Among 10 crystals of space group P3m1, which one reaches a shear modulus of 46.36 GPa, within 4.00 GPa? We calculate the shear modulus with MACE-MPA-0 in MACE 0.3.16, candidate by candidate.

The volume per atom of every candidate is known from earlier calculations. Here they are.

| candidate | volume per atom (Å³) |
|---|---|
| Co3CuAg2 | 13.7 |
| Si2Ge2SnC | 19.9 |
| TiMo3C3N | 10.4 |
| Al3NiCuPt | 13.2 |
| Zn8Se3S5 | 21.5 |
| ZrHfAlN3 | 11.0 |
| NiPdRuSi6 | 15.0 |
| FeCuSe2 | 21.4 |
| CaHgSeO | 24.4 |
| Mg2Zn3CdSe6 | 25.9 |

The trend holds within crystals of space group P3m1. Earlier results link a larger volume per atom to a lower shear modulus in most cases. So the volume per atom guides the choice.

The search begins with TiMo3C3N, which gives 115.52 GPa. We are above the target. We pick a crystal with a larger volume per atom. That is Si2Ge2SnC, with 19.9 Å³, and it gives 34.36 GPa. The last result is too low. So the next candidate has a smaller volume per atom: NiPdRuSi6, at 15.0 Å³. It gives 19.13 GPa. This goes against the rule of thumb: NiPdRuSi6 lies further from the target. The volume per atom alone does not decide the outcome. We go on. We are below the target. We pick a crystal with a smaller volume per atom. That is ZrHfAlN3, with 11.0 Å³, and it gives 106.44 GPa. The linear estimate from the last two results is a volume per atom of about 13.8 Å³. Among the remaining candidates, Co3CuAg2 is nearest, with 13.7 Å³. The result is 47.97 GPa. This is the crystal we were looking for. Its result matches the target, 46.36 GPa.